Pb4SeS3 (Cmmm): in-plane stress against biaxial strain in the (001) plane

Runs with PET-OMat-S in UPET 0.3.1 are used to find the biaxial strain in the (001) plane at which Pb4SeS3 (Cmmm) reaches an in-plane stress of 1.97 GPa. A deviation of up to 0.20 GPa is accepted. We can run at -3, -1.5, +1.5 and +3 %. No other settings are possible.

We start at -3 %. The result is -2.93 GPa. So far the result is too low. Since more stretching needs more tensile stress, the next run uses -1.5 %. The result is -1.38 GPa.

The last two runs, joined by a straight line, hit the target near +1.7 %. The closest available setting is +1.5 %, which gives 1.27 GPa. The last change was in the right direction. It was too small, so +3 % comes next. It yields 2.44 GPa. Between +1.5 % and +3 % the result passes the target of 1.97 GPa. Still, neither setting comes within the tolerance. We report +3 %, with 2.44 GPa, as the closest. The target would be reached at about +2.4 % on a straight line between them.